Calculations with PBE, performed in Quantum ESPRESSO 7.5, were used to establish at which pressure the density of TiFe (CsCl type) came to 6.813 g/cm³ within a tolerance of 0.010 g/cm³. Runs were possible only at the following settings: 0, 2, 4 and 8 GPa.

At 2 GPa, the initial calculation yielded 6.751 g/cm³. The current value was too low, and because pressure raises the density, the search turned to the side this implied. At 8 GPa the result was 6.945 g/cm³. The last two results, joined by a straight line, pointed to roughly 3.9 GPa. Since 4 GPa was the nearest available setting, the run was made there, giving 6.817 g/cm³. The value was within the tolerance, so the search concluded after three runs.